The task is to bring the density of LaN (rock salt) to 6.0 g/cm³, within 0.1 g/cm³, by changing the share of La replaced by Y. Each run is a PBE calculation in VASP. The choice is limited to 0, 25, 50, 75 and 100 %. A run at a setting in between is not possible.

We begin with 100 % and obtain 5.8 g/cm³. The first run already sat at an end of the range and came out too low. So the search can only move in one direction. We try 75 % next. It gives 6.1 g/cm³. This meets the target. The search is over after two runs. If we interpolate between the runs, we get 6.0 g/cm³ exactly at about 83.3 %.